## Screening crystals that contain fluorine by volume per atom

Which of 13 crystals that contain fluorine has a volume per atom of 11.6 Å³, within 0.5 Å³? Candidates are calculated one at a time, using PBE+D3 in CP2K. Each candidate's mean atomic mass is listed below. No calculation is needed for it.

| candidate | structure | mean atomic mass (u) |
|---|---|---|
| AgF2 | Pbca | 49 |
| KF | rock salt | 29 |
| AsPF10 | P-1 | 25 |
| K4HF3 | P4/mmm | 27 |
| Ca2SnPbF8 | P4mm | 47 |
| BiPF10 | P-1 | 36 |
| BaGeF6 | R-3m | 40 |
| LiF | rock salt | 13 |
| CdHgSbF | P-6m2 | 113 |
| CaMgF4 | Cmmm | 23 |
| K2NaAlF6 | Fm-3m | 24 |
| CdHgAsF | P-6m2 | 102 |
| CaF2 | fluorite | 26 |

For crystals that contain fluorine, mean atomic mass and volume per atom tend to rise together. Earlier results show a higher mean atomic mass mostly paired with a larger volume per atom. This steers the choice. K2NaAlF6 is calculated first. It gives 14.0 Å³. The value lies above the target. A candidate with a lower mean atomic mass is needed. LiF, at 13 u, gives 8.0 Å³. Fitting a straight line to the last two points gives a mean atomic mass of about 20 u. CaMgF4, at 23 u, is the nearest match left. It yields 13.9 Å³. The search is complete, with three runs made in total. It did not find the wanted crystal. Its mean atomic mass should be between 13 u and 23 u, judging by the results and the search rule. The untried candidates all lie outside that range. CaMgF4's result of 13.9 Å³ was the closest.